Which of the 11 crystals that contain antimony reaches a maximum zone-centre phonon frequency without LO shift of 720.68 cm⁻¹, within 20.00 cm⁻¹? The candidates are calculated in turn with SevenNet-0, using SevenNet 0.13.0.

Earlier calculations give the bulk modulus for each candidate, as shown below.

| candidate | bulk modulus (GPa) |
|---|---|
| In4SbP3 (Amm2) | 44.5 |
| In4Sb2AsP (R3m) | 38.9 |
| Al4Sb3As (Cm) | 52.2 |
| Al3SbAs2 (Cm) | 60.3 |
| Li16Sb2N8O (R-3) | 73.3 |
| Ba4Sb3 (I-43d) | 23.6 |
| Al2GaBSb3N (Amm2) | 53.9 |
| In5SbAs2P2 (R3m) | 41.9 |
| Al2Ga4SbN5 (P3m1) | 87.2 |
| In7Ni4Sb (R3m) | 76.8 |
| Sr2MgSb2 (Cmc2_1) | 30.4 |

For crystals that contain antimony, earlier results indicate that a higher bulk modulus mostly goes with a higher maximum zone-centre phonon frequency without LO shift, and the choice of candidates is guided by this.

Starting with Al2GaBSb3N, the maximum zone-centre phonon frequency without LO shift is found to be 597.92 cm⁻¹. The value is below the target, which points to a higher bulk modulus. Accordingly, Al3SbAs2 (bulk modulus 60.3 GPa) is calculated and gives 317.53 cm⁻¹. The calculation for Al3SbAs2 does not follow the rule of thumb, since it moved away from the target. The bulk modulus alone is therefore not decisive, and the search continues. Since the value lies below the target, Al2Ga4SbN5 follows, with its higher bulk modulus of 87.2 GPa. It yields 725.58 cm⁻¹. With this value the target of 720.68 cm⁻¹ is met within the tolerance, and this crystal is taken as the one sought.